### Finding the biaxial strain in the (001) plane that gives SiO2 (I-42d) a chosen minimum direct gap

Wanted is the biaxial strain in the (001) plane at which the minimum direct gap of SiO2 (I-42d) comes to 6.39 eV, give or take 0.01 eV. The answer comes from calculations with r2SCAN in VASP. The available settings are limited to 0, +0.75, +1.5 and +2.25 %.

The first run, at +1.5 %, gives 6.43 eV. The result is too high, and one run cannot show the direction. So the next run is at +0.75 %, which gives 6.48 eV.

Joined by a straight line, the last two runs reach the target at about +2.10 %. So the next run is at +2.25 %, the nearest setting available. It gives 6.39 eV. This is within the tolerance. The search ends.